The goal is a volume per atom of 28.86 Å³ for GaInSbAs (P3m1), with a tolerance of 0.06 Å³. We vary the biaxial strain in the (0001) plane and calculate each case with r2SCAN in the unnamed code. The choice is restricted. Runs are possible at -0.75, 0, +0.75 and +1.5 %, and not at values in between.

We start at +0.75 %. The result is 29.05 Å³.

Here the result is too high. Since stretching a crystal usually gives it more volume, we can tell where to look rather than guess. The next run uses 0 %, and it yields 28.73 Å³. No setting gives a result within the tolerance. The target, 28.86 Å³, lies between the results for the neighbours 0 % and +0.75 %. The closer of these is 0 %, at 28.73 Å³. If we interpolate linearly, the target would be reached at about +0.30 %.